# Tuning the minimum direct gap of C (diamond) through the shear strain between [110] and [001]

The aim is to find the shear strain between [110] and [001] at which C (diamond) has a minimum direct gap of 5.548 eV, to within 0.050 eV. The runs use r2SCAN in VASP. The available settings are 0, +1.8, +3.6 and +5.4 %, and no others.

Run one is at +3.6 % and yields 5.244 eV. That falls short of the target. A second run at +5.4 % should show the direction, and it gives 4.917 eV. Drawing a straight line through the last two results gives roughly +1.9 %. The nearest setting we can use is +1.8 %, and it gives 5.555 eV. That is within the tolerance, so the search stops here.